### Searching crystals of space group I4/mmm that contain oxygen for a target density

Target: density of 7.0 g/cm³ ± 0.2 g/cm³ among 13 crystals of space group I4/mmm that contain oxygen. Candidates are calculated one by one with SCAN in VASP. Each candidate's mean atomic mass is known in advance, as follows:

```
candidate,mean atomic mass (u)
Ba2HfO4,73.88
CsO2,54.97
Sr3Hf2O7,60.99
Bi2SeO2,105.79
Ca2GeO4,30.97
Sr2HfO4,59.68
BaO2,56.44
Ba2ZrO4,61.41
Ba4Sb2O,115.55
La2PtO4,76.70
Ba3In2O6,67.06
Sb2SeO2,70.90
Ba2TiO4,55.22
```

The choice of candidates follows a trend seen earlier for crystals of space group I4/mmm that contain oxygen. Those with a higher mean atomic mass mostly have a higher density.

The search starts at La2PtO4, which gives a density of 8.6 g/cm³. Too high. CsO2, whose mean atomic mass is 54.97 u, is lower in mean atomic mass and gives 4.0 g/cm³. From the last two results on a straight line, the target lies at about 69.14 u in mean atomic mass. The run on Sb2SeO2 (70.90 u) gives 7.0 g/cm³. This crystal meets the target within the tolerance. The search stops here.